## Finding the biaxial strain in the (100) plane that gives Mo4SeS7 (Cm) a wanted volume per atom

Question: what biaxial strain in the (100) plane gives Mo4SeS7 (Cm) a volume per atom of 17.770 Å³, within 0.050 Å³? Runs at several settings with PBE+D3(BJ) in GPAW answer it. The calculations are limited to -1.6, -0.8, 0, +0.8 and +1.6 %, and no other settings are possible.

Starting at 0 %, the value comes out as 17.563 Å³. The value so far is too low. Since stretching a crystal usually gives it more volume, the next setting should lie on the side that corrects this, so the next run uses +0.8 %. It gives 17.795 Å³. That is close enough to the target 17.770 Å³, and the search ends after two runs.